Among 11 crystals that contain antimony, the aim is a maximum zone-centre phonon frequency without LO shift of 638 cm⁻¹ within 30 cm⁻¹. Candidates are calculated one after another with SevenNet-l3i5 in SevenNet 0.13.0. For each candidate, earlier calculations provide the bulk modulus:

```
candidate	structure	bulk modulus (GPa)
CdPbSb4O12	P-31m	96.51
Li2NbSbO6	R-3	142.94
AlIn2SbAs2	Imm2	49.75
In4SbAs3	Cmmm	54.81
Hg6Sb3As	R-3m	35.23
TaSbO5	Amm2	177.52
Al2B2SbAs3	Cm	60.89
In2SbAs	P-4m2	41.30
Ga7SbAs2P4	Cm	64.16
B3SbO6	C2	49.44
ZnGeSbP	I2_12_12_1	54.73
```

Among crystals that contain antimony, a higher bulk modulus has mostly gone with a higher maximum zone-centre phonon frequency without LO shift in earlier results, and the search uses this as a guide.

The search begins with Li2NbSbO6, which gives 809 cm⁻¹. The next candidate, CdPbSb4O12, has a lower bulk modulus (96.51 GPa), as the last result was too high. It gives 640 cm⁻¹. This is the crystal that was looked for, and the search ends here.